Among 11 films that contain nickel, we seek one with a work function of 4.431 eV (within 0.050 eV). Candidates are calculated singly, with BLYP in SIESTA, until one meets this. Each candidate's mean nearest-neighbour distance, known from earlier work of this kind, is given in the table that follows.

| candidate | crystal structure | film | mean nearest-neighbour distance (Å) |
|---|---|---|---|
| CoNi2(0001) | – | 12 Å, Ni at the surface | 2.4521 |
| CoNiPt(0001) | – | 12 Å, Pt at the surface | 2.4521 |
| FeNiCu3(001) | – | 11 Å, Fe at the surface | 2.4802 |
| NiCu(110) | P4/mmm | 14.2 Å | 2.5150 |
| ZnNi2Hg(110) | – | 8 Å, Hg at the surface | 2.5325 |
| CoNiCu(0001) | – | 12 Å, Cu at the surface | 2.4521 |
| AlNiCu3(001) | – | 11 Å, Al at the surface | 2.5367 |
| FeCoNi(0001) | – | 12 Å, Fe at the surface | 2.4521 |
| Ni2Au3(111) | – | 12 Å, Ni at the surface | 2.7549 |
| NiCu4(001) | – | 11 Å, Cu at the surface | 2.5095 |
| ZnNi(110) | – | 8 Å, Zn at the surface | 2.5040 |

The choice is guided by earlier results for films that contain nickel, in which those with a larger mean nearest-neighbour distance mostly have a smaller work function.

The first candidate is ZnNi(110), whose work function comes out as 3.834 eV.

Since the value falls short of the target, the next candidate should have a smaller mean nearest-neighbour distance. This is CoNi2(0001), at 2.4521 Å, which yields 4.456 eV.

This is the crystal that was sought, so the search stops after two runs.